Among 13 crystals of space group P4/mmm, a crystal with a formation energy of -1.17 eV/atom is sought, within a tolerance of 0.10 eV/atom. Each candidate is calculated in turn, with r2SCAN+rVV10 in VASP.

The table below lists the mean nearest-neighbour distance of the candidates, taken from previous calculations.

| candidate | mean nearest-neighbour distance (Å) |
|---|---|
| MgSnTe2 | 3.07 |
| Rb2CaH2Cl2 | 2.68 |
| NiMo | 2.62 |
| ZrHfN2 | 2.27 |
| Cd2TeSe | 2.93 |
| ScInN2 | 2.29 |
| AlInAs2 | 2.74 |
| HfNbC2 | 2.27 |
| NbAu3 | 2.88 |
| InSb | 3.04 |
| Ba2TiSnO6 | 2.17 |
| LaPbBi2 | 3.46 |
| SrZr2PbO6 | 2.24 |

The choice is guided by a trend seen in earlier results for crystals of space group P4/mmm: where the mean nearest-neighbour distance is larger, the formation energy is mostly higher as well.

The first calculation, for NiMo, yielded 0.06 eV/atom. Too high. Following the rule of thumb, Ba2TiSnO6 was chosen next for its smaller mean nearest-neighbour distance of 2.17 Å, and it gave -3.06 eV/atom. Drawing a straight line through the previous two results pointed to a mean nearest-neighbour distance of about 2.44 Å. Among those left, ScInN2 (2.29 Å) was closest. Its result was -1.11 eV/atom. This identifies the crystal in question, and no further candidates were examined.